Picking one of the crystals of space group P-6m2 by its elastic constant C11

The target was an elastic constant C11 of 332 GPa, within 20 GPa, and the candidates were 9 crystals of space group P-6m2. I calculated them one at a time with MACE-MPA-0 in MACE.

The table below lists the mean nearest-neighbour distance of each candidate, taken from earlier calculations.

| candidate | mean nearest-neighbour distance (Å) |
|---|---|
| In3Pd8Sn | 2.713 |
| InNi6Sn | 2.556 |
| RhRu3 | 2.657 |
| Co3Pd | 2.487 |
| Mn4Bi3As | 2.738 |
| Y2MnCrO6 | 2.025 |
| Tl3BrCl2 | 3.309 |
| MgIn2SnO6 | 2.065 |
| TiMo2N3 | 2.159 |

In earlier results for crystals of space group P-6m2, the elastic constant C11 was mostly lower when the mean nearest-neighbour distance was larger, which I used to pick the next candidate.

1. The search began with InNi6Sn, for which I got 241 GPa.
2. The result fell short, so the next pick was Co3Pd, which has a smaller mean nearest-neighbour distance (2.487 Å). That gave 323 GPa.

The result was within the tolerance, so the search among the crystals ended here after two runs.